**Screening of crystals of three elements for a wanted minimum direct gap**

The search concerns 12 crystals of three elements, of which one with a minimum direct gap of 2.8 eV (within 0.1 eV) is wanted. Each minimum direct gap is calculated separately with WC in PySCF 2.15.1. The crystal structures had been relaxed beforehand with PBEsol. Known values of the mean atomic mass are given for all candidates in the following table.

| candidate | structure | mean atomic mass (u) |
|---|---|---|
| CaZrO3 | cubic perovskite | 35.9 |
| TiSnO3 | P4mm | 42.9 |
| K4Br3Cl | Im-3m | 53.9 |
| VCoSi | half-Heusler | 46.0 |
| ScInN2 | P3m1 | 46.9 |
| Zn2CdSe3 | P3m1 | 80.0 |
| Zn2CdTe3 | P3m1 | 104.3 |
| Cs2HfS3 | P2_1/m | 90.1 |
| Zn2CdS3 | P3m1 | 56.6 |
| GaAlN2 | P3m1 | 31.2 |
| GaInSe2 | Pmn2_1 | 85.6 |
| Cs2PtCl6 | Fm-3m | 74.8 |

It is known from earlier results for crystals of three elements that the minimum direct gap is mostly smaller when the mean atomic mass is higher. The search is directed accordingly.

For Cs2PtCl6, taken first, the minimum direct gap is found to be 2.0 eV.

As the value is too low, Zn2CdS3 is calculated next, its mean atomic mass being lower at 56.6 u. The result is 1.3 eV.

Contrary to the rule of thumb, Zn2CdS3 gives a value further from the target, which shows that the mean atomic mass is not the only factor. The search goes on. As the value is too low, GaAlN2 is calculated next, its mean atomic mass being lower at 31.2 u. The result is 2.8 eV.

The target of 2.8 eV is met by GaAlN2, with 2.8 eV, after three runs.